Target: a volume per atom of 18.1 Å³, within 0.7 Å³, among 12 crystals that contain lead. Candidates are calculated one at a time with PBE in SIESTA. Candidates, with mean atomic mass as already known:

| candidate | structure | mean atomic mass (u) |
|---|---|---|
| Si5SnPbC5 | Cm | 44 |
| SnPb | CsCl type | 163 |
| Y2Zn4CoPb4 | Pmm2 | 121 |
| SiGeSnPbO8 | P2 | 46 |
| CuHgPb2O4 | P4/mmm | 93 |
| Pb4Se3S | R-3m | 137 |
| Cd2Ni6HgPb3 | P-6m2 | 117 |
| ZrTiPb2O6 | R3m | 65 |
| PbS | rock salt | 120 |
| Hf2Pb3O7 | I4/mmm | 91 |
| CsPbCl3 | cubic perovskite | 89 |
| BaHf2PbO6 | Amm2 | 80 |

Earlier results for crystals that contain lead show that those with a higher mean atomic mass mostly have a larger volume per atom. This guides the choice of candidates. The first candidate is CuHgPb2O4, with a volume per atom of 17.3 Å³. Below target. Cd2Ni6HgPb3, whose mean atomic mass is higher at 117 u, gives 18.3 Å³. This crystal matches the target of 18.1 Å³. The search ends after two runs.